Tuning the mean nearest-neighbour distance of YIr2Si2 (I4/mmm) by pressure

The pressure at which YIr2Si2 (I4/mmm) has a mean nearest-neighbour distance of 2.487 Å (tolerance 0.002 Å) is determined from a series of LDA calculations with the unnamed code. Calculations are available only at 0, 3, 6 and 9 GPa.

An initial calculation at 0 GPa gives 2.515 Å. The result is too high. The next setting, 3 GPa, was taken on the side indicated by the fact that pressure usually brings the atoms closer together. It gave 2.502 Å. By a linear estimate from the two latest runs, the target lies at about 6.5 GPa. The run is made at 6 GPa, the nearest possible setting, and gives 2.487 Å. This meets the target within the tolerance. No further runs were made.